### Search among crystals of space group P3m1 for a target minimum optical phonon frequency

Among 13 crystals of space group P3m1, the search looks for a minimum optical phonon frequency of 47.73 cm⁻¹, allowing 3.00 cm⁻¹. Each candidate is calculated separately with PET-OMat-S in UPET. Previous calculations provide the following bulk modulus for the candidates.

```json
[
  {"candidate": "ZrCrMo4N6", "bulk modulus (GPa)": 287.68},
  {"candidate": "Ta3NbN2", "bulk modulus (GPa)": 244.80},
  {"candidate": "Zn5HgTeSe5", "bulk modulus (GPa)": 49.42},
  {"candidate": "InAuPdSb", "bulk modulus (GPa)": 79.31},
  {"candidate": "Cd3HgSeS3", "bulk modulus (GPa)": 50.26},
  {"candidate": "Zn3HgSeS3", "bulk modulus (GPa)": 58.37},
  {"candidate": "Cd2Hg2Te3Se", "bulk modulus (GPa)": 35.05},
  {"candidate": "Al2In4Sb3As3", "bulk modulus (GPa)": 45.46},
  {"candidate": "AlB3P2N2", "bulk modulus (GPa)": 171.76},
  {"candidate": "In2Pd2Bi", "bulk modulus (GPa)": 76.47},
  {"candidate": "LiAlS2", "bulk modulus (GPa)": 41.09},
  {"candidate": "Zr2Fe8WMo", "bulk modulus (GPa)": 107.93},
  {"candidate": "BeCdHgSe3", "bulk modulus (GPa)": 48.85}
]
```

The search is guided by earlier results for crystals of space group P3m1, in which a higher bulk modulus mostly came with a higher minimum optical phonon frequency. First, ZrCrMo4N6 is calculated. Result: 90.54 cm⁻¹. Above target, so the next candidate is Ta3NbN2, with a lower bulk modulus of 244.80 GPa. It gives 47.21 cm⁻¹. This crystal is the one sought, and the search stops after two runs.